We search among 11 crystals that contain nickel for a crystal with a density of 7.30 g/cm³, within 0.30 g/cm³. We calculate the density for one candidate at a time with PBE in VASP 6.6.1. The candidates and their known mean atomic mass are as follows.

| candidate | structure | mean atomic mass (u) |
|---|---|---|
| Ni7Cu | Fm-3m | 59.30 |
| FeNiGe2 | Pmc2_1 | 64.95 |
| Ti2Ni3PtSi2 | Pm | 65.38 |
| Mn6Ni5Pt | P2/m | 68.18 |
| MnFeNi5Pt | Immm | 74.92 |
| Ni3Pt2 | I4/mmm | 113.25 |
| Al4Co2NiPt | P4/mmm | 59.95 |
| NiCu3Pt2Ir3 | P31m | 135.13 |
| Mn3CoNi2P3 | Amm2 | 48.23 |
| AlNi3 | Cu3Au type | 50.77 |
| NiWGe | P4/nmm | 105.05 |

We select candidates using earlier results for crystals that contain nickel, in which a higher mean atomic mass mostly accompanies a higher density. NiCu3Pt2Ir3 comes first, with a calculated density of 16.36 g/cm³. The result lies above the target, which points to AlNi3 with its lower mean atomic mass of 50.77 u. It yields 7.44 g/cm³. With this result inside the tolerance, the search identifies this crystal and concludes after two runs.